Tuning the uniaxial stress of SnS2 (P6_3mc) by strain along [11-20] under uniaxial stress

We seek the strain along [11-20] under uniaxial stress that brings the uniaxial stress of SnS2 (P6_3mc) to -2.502 GPa. The tolerance is 0.200 GPa. Calculations use rev-vdW-DF2 in VASP 6.6.1. Calculations are available only at -2, -1, +1 and +2 %.

The search begins at -1 %, with a result of -1.142 GPa. The value so far is too high. Since more stretching needs more tensile stress, the next run uses -2 %. It gives -2.375 GPa. The result lies within the tolerance. The search ends after two runs.